Calculations with PBEsol in VASP are used to find at which pressure the maximum zone-centre phonon frequency without LO shift of Ga2InP3 (Imm2) comes to 397 cm⁻¹, within 2 cm⁻¹. Only the settings 0, 2, 4 and 8 GPa can be used.

The first run, at 0 GPa, gives 374 cm⁻¹.
The first run was at an end of the available range, and the result came out too low. This leaves settings on one side only. The next choice is 2 GPa, which gives 386 cm⁻¹.
Drawing a straight line through the last two results gives about 3.8 GPa. At 4 GPa, the nearest setting, the result is 398 cm⁻¹.
This is within the tolerance, so the search ends.

The table below lists all runs in the order they were made.

```
pressure (GPa)	max. phonon at Γ, no LO shift (cm⁻¹)
0	374
2	386
4	398
```